Search for the biaxial strain in the (010) plane that brings the mean nearest-neighbour distance of WMo3S8 (Imm2) to 2.3916 Å, within 0.0005 Å, using PBE+D3(BJ) calculations in GPAW 26.7.0. Possible settings for the runs: -1.5, -1, -0.5 and 0 % only.

The first calculation, at -0.5 %, comes out at 2.3974 Å.

The result is too high, and stretching a crystal usually moves its atoms apart. Moved to -1.5 % accordingly, which gives 2.3913 Å.

That meets the target of 2.3916 Å within tolerance. No further runs needed.